### Finding the biaxial strain in the (11-20) plane at which Zn3CdSe2S2 (R3m) reaches a wanted density

We look for the biaxial strain in the (11-20) plane at which Zn3CdSe2S2 (R3m) has a density of 4.97 g/cm³ (to within 0.01 g/cm³), using PBEsol in VASP 6.6.1. Runs can be performed at -1.2, 0, +1.2 and +2.4 %, but not at any intermediate setting.

The first calculation, at +2.4 %, yields 4.83 g/cm³. The result so far is too low. Since stretching a crystal usually lowers its density, we move to +1.2 %, which gives 4.90 g/cm³. By a linear estimate the target lies near 0.0 %. The nearest setting we can use is 0 %, which gives 4.97 g/cm³. That result meets the target of 4.97 g/cm³ within the tolerance, and we stop after three runs.